### Required biaxial strain in the (0001) plane for a target volume per atom in NiRu3 (P-6m2)

The volume per atom of NiRu3 (P-6m2) depends on the biaxial strain in the (0001) plane. Target: 13.652 Å³, tolerance 0.040 Å³. Each run is a PBE calculation in the unnamed plane-wave code. Runs are possible at 0, +1, +2 and +3 % only.

The first run is at +3 %. It gives 13.751 Å³. It is known that stretching a crystal usually gives it more volume. The value is too high, so +1 % is the next setting. It gives 13.386 Å³. A straight line through the last two runs reaches the target at about +2.5 %. The nearest available setting is +2 %. It gives 13.570 Å³. No available setting hits the target. 13.652 Å³ lies between the results of the adjacent settings +2 % and +3 %, and both are outside the tolerance. The nearer one is +2 %, at 13.570 Å³. A linear estimate places the target at about +2.5 %.